Adjusting strain along [010] under uniaxial stress to obtain a given volume per atom for Si3Sn (Pmma)

At which strain along [010] under uniaxial stress does the volume per atom of Si3Sn (Pmma) come to 23.746 Å³, within 0.020 Å³? I settle this with SevenNet-0 calculations in SevenNet. I can run the calculations only at the following settings: 0, +1.5, +3 and +4.5 %.

At 0 %, the first calculation yields 23.299 Å³. The result so far is too low. Since stretching a crystal usually gives it more volume, I move to +1.5 %, which gives 23.453 Å³.

A straight line through the last two runs reaches the target at about +4.4 %. The nearest available setting is +4.5 %, which gives 23.757 Å³. That meets the target of 23.746 Å³ within the tolerance, and the search ends after three runs.